### Screening crystals with the rock-salt structure by volume per atom

The question was which of 13 crystals with the rock-salt structure has a volume per atom of 33.0 Å³, to within 0.6 Å³. I calculated the volume per atom for one candidate at a time with OFR2 in VASP.

The mean atomic mass of each candidate, which was already available, is shown in the table that follows.

```
candidate  mean atomic mass (u)
GaSb                         96
GaP                          50
MgSe                         52
AlSb                         74
GaAs                         72
ScN                          29
InSb                        118
BeTe                         68
BiTe                        168
TaN                          97
AlAs                         51
SrO                          52
HgS                         116
```

I chose candidates with one trend in mind: in earlier results for crystals with the rock-salt structure, those with a higher mean atomic mass tend to have a larger volume per atom. The first candidate was MgSe, with a volume per atom of 19.9 Å³. Being below the target, this pointed towards a higher mean atomic mass, so I took InSb next, with a mean atomic mass of 118 u, and got 27.4 Å³. A linear estimate based on the last two runs points to a mean atomic mass of about 167 u, so I took BiTe, whose mean atomic mass of 168 u is the nearest remaining. It gave 32.7 Å³. This crystal fits the target, so no further candidates needed checking.